Question: at which share of Sb replaced by As does the volume per atom of GaAlSb2 (Cm) reach 25.254 Å³, within 0.300 Å³? The answer is obtained from PBE calculations in VASP 6.6.1. Calculations are available only at 0, 25, 50, 75 and 100 %.

Run 1: 50 %, result 26.695 Å³. The value exceeds the target. One run does not show which way to go, so the next is at 100 %, giving 23.648 Å³. By a linear estimate from the two latest runs, the target lies at about 74 %. The run is made at 75 %, the nearest possible setting, and gives 25.143 Å³. This is within the tolerance of the target, and the search ends.